### A target effective electron mass and where to find it among crystals that contain arsenic

We want a crystal with an effective electron mass of 1.01 mₑ, give or take 0.03 mₑ, from a set of 13 crystals that contain arsenic. Each candidate gets its own PBE+D3(BJ) calculation in Quantum ESPRESSO. We have the band gap for all candidates from earlier calculations. They are listed here.

| candidate | structure | band gap (eV) |
|---|---|---|
| Sb3As5O12 | P1 | 3.239 |
| InBAsN | P-6m2 | 0.568 |
| Al2BAsN4 | Cm | 0.749 |
| LiAsO2 | P4mm | 1.244 |
| Sb2AsPO8 | Pm | 3.150 |
| AlB5As3N3 | C2 | 0.947 |
| LuTlAsCl | R3m | 1.774 |
| AgAsNF | R3m | 0.816 |
| Li2Be2SbAs | P-6m2 | 0.876 |
| SiGeAs2Cl2 | C2 | 0.908 |
| SrCdAsI | Pmm2 | 0.908 |
| AlAs | zinc blende | 1.438 |
| LiAsNF | R3m | 1.452 |

Among crystals that contain arsenic, a larger band gap has mostly gone with a larger effective electron mass in earlier results. That guides the choice here.

The first candidate is Sb2AsPO8. Its effective electron mass comes out at 0.82 mₑ.

That is below the target. A crystal with a larger band gap should help, so Sb3As5O12 (3.239 eV) is next, giving 1.01 mₑ.

The search ends with Sb3As5O12, at 1.01 mₑ, after two runs.